Si3SnC4 (Amm2): setting the uniaxial stress by strain along [100] under uniaxial stress

This section looks for the strain along [100] under uniaxial stress that brings the uniaxial stress of Si3SnC4 (Amm2) to 3.258 GPa within 0.600 GPa. Each run is a PBEsol calculation in GPAW. The settings we are able to run are -1.6, -0.8, +0.8 and +1.6 %, and no others.

The first setting is -0.8 %, which gives -3.024 GPa. A value that is too low has to be corrected, and because more stretching needs more tensile stress, the correction means going to +1.6 %. That run gives 5.651 GPa.

Drawing a straight line through the last two results, the target lies near +0.94 %. The nearest available setting, +0.8 %, gives 2.892 GPa. That is close enough to 3.258 GPa, and the search ends after three runs.